## Target volume per atom for Zn6Te2Se3S (P3m1) and the pressure that yields it

Target: a volume per atom of 23.90 Å³ for Zn6Te2Se3S (P3m1), within 0.06 Å³. The pressure is varied. Runs use Stillinger-Weber in LAMMPS. Runs are available only at 0, 1.5, 3 and 4.5 GPa.

First run: 0 GPa, giving 24.31 Å³. So far the value is too high. The search moves to 3 GPa because pressure lowers the volume per atom. Result: 23.51 Å³.

A linear estimate from the last two runs puts the target at about 1.5 GPa. The next run is at 1.5 GPa, the nearest setting. Result: 23.89 Å³. This meets the target of 23.90 Å³. No further runs.